For FePt (P4/mmm), the pressure yielding a Fermi velocity of 5.960 ×10⁵ m/s to within 0.040 ×10⁵ m/s is sought. r2SCAN calculations with GPAW 26.7.0 are used for this purpose. The crystal structures were not relaxed in these calculations but taken from a prior relaxation with PBE. The search was confined to the discrete settings 0, 5, 10 and 20 GPa.

The first run, at 5 GPa, gives 5.720 ×10⁵ m/s.

The result is too low. Since a single run does not indicate which direction to take, a further calculation at 10 GPa is made, yielding 5.840 ×10⁵ m/s.

The last step went in the right direction but not far enough, so 20 GPa is tried next, giving 6.052 ×10⁵ m/s.

No setting meets the tolerance. The neighbouring settings 10 GPa and 20 GPa give results either side of the target of 5.960 ×10⁵ m/s, but neither lies close enough. The nearer is 20 GPa, with 6.052 ×10⁵ m/s, and a straight line between the two results reaches 5.960 ×10⁵ m/s at about 15.7 GPa.